# Adjustment of the density of TaFeO4 (P2_1/c) by strain along [100] under uniaxial stress

The question addressed here is what strain along [100] under uniaxial stress gives TaFeO4 (P2_1/c) a density of 7.31 g/cm³, within 0.01 g/cm³. It is answered by a sequence of PBE calculations in VASP. Calculations are available only at the following settings: -1.2, 0, +1.2 and +2.4 %.

At +1.2 %, the initial calculation yields 7.28 g/cm³. So far the result is too low. It is known that stretching a crystal usually lowers its density. The search therefore moves to −1.2 %, which yields 7.34 g/cm³. A straight line through the last two runs reaches the target at about 0.0 %. The nearest available setting is 0 %, which gives 7.31 g/cm³. This lies within the tolerance around the target of 7.31 g/cm³, and the search ends after three runs.